Finding the biaxial strain in the (001) plane at which KMgH3 (cubic perovskite) has a desired band gap

Using VASP with HSEsol, we searched for the biaxial strain in the (001) plane that brought the band gap of KMgH3 (cubic perovskite) to 3.37 eV, within a tolerance of 0.01 eV. The geometries were taken from an earlier relaxation with PBEsol. Only the settings -0.75, 0, +0.75 and +1.5 % were available for the calculations.

The search began at 0 %, which gave 3.46 eV.

The value so far was too high, so a second calculation was performed at +1.5 % to determine the direction. This gave 3.37 eV. The target of 3.37 eV was thus met within the tolerance, and no further runs were made.